Target: a density of 2.59 g/cm³ for LiH2ClO (Cmcm), within 0.05 g/cm³. The setting to vary is the share of Cl replaced by Br. All runs use PBEsol in ABINIT. Only 0, 25, 50, 75 and 100 % can be used. Other settings are not available for runs.

First run: at 50 %, the value is 2.38 g/cm³.

The value is too low. With only one run, the right direction is unclear. The second run, at 0 %, gives 1.86 g/cm³.

A linear estimate from the last two runs points to about 70 %. The closest setting that can be used is 75 %. The result there is 2.61 g/cm³.

The target is met. The search ends here, after three runs.